# Finding the thickness of a hydrogen-capped film with (100) faces that gives Si3Sn (P2/m) its target band gap

The question for Si3Sn (P2/m) is at which thickness of a hydrogen-capped film with (100) faces its band gap reaches 1.488 eV, within 0.050 eV. We answer it with r2SCAN calculations in VASP. For this study, runs are limited to 5.7, 11.4, 17.1 and 22.8 Å, with nothing in between.

First up is 22.8 Å, giving 0.476 eV. The starting run used an end-of-range setting, and the result undershot. Only one side is left to try, so 11.4 Å comes next, with a result of 0.721 eV. Right direction, not enough distance. The next run is further on, at 5.7 Å, and gives 1.496 eV. Close enough to the target of 1.488 eV, so we are done after three runs.

The table below lists every run from this memo in the order it was carried out.

| thickness (Å) | band gap (eV) |
|---|---|
| 22.8 | 0.476 |
| 11.4 | 0.721 |
| 5.7 | 1.496 |